### The density of AlCo (CsCl type) as a function of biaxial strain in the (001) plane

We searched for the biaxial strain in the (001) plane that brought the density of AlCo (CsCl type) to 6.384 g/cm³, to within 0.005 g/cm³, using PBEsol calculations in the unnamed code. Only a fixed set of settings was available for the simulations: -1.5, -1, -0.5 and 0 %.

At 0 %, the starting point, the result was 6.345 g/cm³. The value so far was too low. Since stretching a crystal usually lowers its density, the next run used -0.5 %, which gave 6.381 g/cm³. This matched 6.384 g/cm³ closely enough, and the search was complete.